### Mean nearest-neighbour distance among crystals of two elements

Using revTPSS in VASP, we calculate the mean nearest-neighbour distance of 8 crystals of two elements one by one until we find a mean nearest-neighbour distance of 2.98 Å within 0.02 Å. As a guide we use the mean atomic mass, known for all candidates and listed below.

| candidate | mean atomic mass (u) |
|---|---|
| AlP (zinc blende) | 28.98 |
| MnFe (CsCl type) | 55.39 |
| Li3Pb (Fm-3m) | 57.00 |
| MgGa5 (P-6m2) | 62.15 |
| Au2Bi (cubic Laves) | 200.97 |
| CuSe (rock salt) | 71.26 |
| NiAs (NiAs type) | 66.81 |
| CrB4 (Pnnm) | 19.05 |

Previous results for crystals of two elements indicate that the mean nearest-neighbour distance is mostly larger when the mean atomic mass is higher. That helps us choose among the candidates.

1. We start with Li3Pb and obtain 2.89 Å.
2. With the value too low, the next choice is CuSe, which has a higher mean atomic mass of 71.26 u and gives 2.53 Å.
3. The value for CuSe departs from the target, contrary to the guide. The mean atomic mass is evidently not the only thing that matters, so we keep searching. As the value falls short of the target, the next candidate is chosen with a higher mean atomic mass. This is Au2Bi (200.97 u), which yields 2.97 Å.

We have found the crystal we were looking for, after three runs.